For Ga2Tl2Se3S (P3m1), the aim is to find the share of Ga replaced by Al at which the density comes to 6.14 g/cm³, within 0.04 g/cm³, using r2SCAN+D3(BJ) calculations in the unnamed code. Only the settings 0, 33.3, 66.7, 83.3 and 100 % were available for the runs.

A first run is made at 0 % and gives 6.28 g/cm³. A value that is too high at an end of the range leaves just one direction to go. So the search moves to 33.3 %. This run gives 6.06 g/cm³. No setting reaches the target. The neighbouring settings 0 % and 33.3 % give results on either side of 6.14 g/cm³, but neither lies within the tolerance. The closer of the two is 33.3 %, with 6.06 g/cm³. A straight line between the two results reaches the target at about 21 %.